### A target minimum direct gap among crystals of four elements

Aim: among 8 crystals of four elements, find one with a minimum direct gap of 1.373 eV, within 0.070 eV. Candidates are calculated one by one with HSE06 in the unnamed plane-wave code. Geometries come from an earlier relaxation with PBE+D3(BJ). The mean atomic mass of each candidate is already known and is listed below.

| candidate | mean atomic mass (u) |
|---|---|
| Ti2Cd2P3Cl3 (C2/m) | 51.98 |
| GaTlSeS (P-6m2) | 96.28 |
| GaTlSeS (P3m1) | 96.28 |
| Sc2Bi2Te3Se3 (Cm) | 112.76 |
| Al2PBrCl2 (P2/m) | 39.29 |
| Mo2TeSe2S (P3m1) | 84.92 |
| MgHgH3F (Amm2) | 41.15 |
| CdHgH3F (Amm2) | 55.84 |

Among crystals of four elements, a higher mean atomic mass has mostly gone with a smaller minimum direct gap in earlier results. The search uses this as a guide, within crystals of four elements.

MgHgH3F is calculated first and gives 1.717 eV. Since the value is too high, Ti2Cd2P3Cl3 is chosen for its higher mean atomic mass of 51.98 u. Its result is 1.348 eV. This crystal is the one sought. The search is complete after two runs.